Which of 10 crystals that contain gold reaches an elastic constant C11 of 40 GPa, within 6 GPa? We answer by computing candidates in turn with MACE-MPA-0 in MACE. The table gives the volume per atom of the candidates, taken from earlier calculations.

| candidate | volume per atom (Å³) |
|---|---|
| Cs2AuAsI6 (P4/mmm) | 42.8 |
| MgInAu2Sn (P-6m2) | 23.4 |
| BaAu4As2 (R-3m) | 22.7 |
| LuAuO2 (P6_3/mmc) | 15.8 |
| AlGa3Au4O8 (P-3m1) | 12.3 |
| Au3Pd3Sn2 (P-6m2) | 18.0 |
| Cs2AuSbI6 (P4/mmm) | 45.4 |
| GaAuS2 (P3m1) | 22.5 |
| CuAgAuSn (F-43m) | 18.0 |
| Rb4AuIrC4 (P-3m1) | 27.0 |

Earlier results for crystals that contain gold show that a larger volume per atom mostly goes with a lower elastic constant C11. This trend guides the choice of candidates. We start with LuAuO2, which gives 200 GPa. The result is too high. We therefore pick a crystal with a larger volume per atom: Cs2AuSbI6, at 45.4 Å³. It gives 45 GPa. Cs2AuSbI6 meets the target with 45 GPa. The search took two runs.